This search aims to find which of 11 crystals of space group P4/mmm reaches a Fermi velocity of 5.547 ×10⁵ m/s, to within 0.200 ×10⁵ m/s. The calculations use PBEsol in CP2K, one crystal after another.

Earlier calculations already provide the volume per atom of each candidate, listed in the table below.

```
candidate,volume per atom (Å³)
NaP,17.2
NbCo2Ru,12.5
ReMo3,15.1
TaVC2,10.0
Al2CuPt,13.8
NbAlRh2,14.4
NaAs,20.0
NaBi,28.7
MnAl,12.9
NaSb,26.0
AlW,15.2
```

For crystals of space group P4/mmm, previous calculations show that those with a larger volume per atom usually also have a higher Fermi velocity, and the search makes use of this trend.

The calculation begins with Al2CuPt and returns 10.338 ×10⁵ m/s. That is too high, so the next candidate should have a smaller volume per atom: TaVC2, with 10.0 Å³. It gives 5.440 ×10⁵ m/s. This is within the tolerance of the target value, so this crystal is the answer.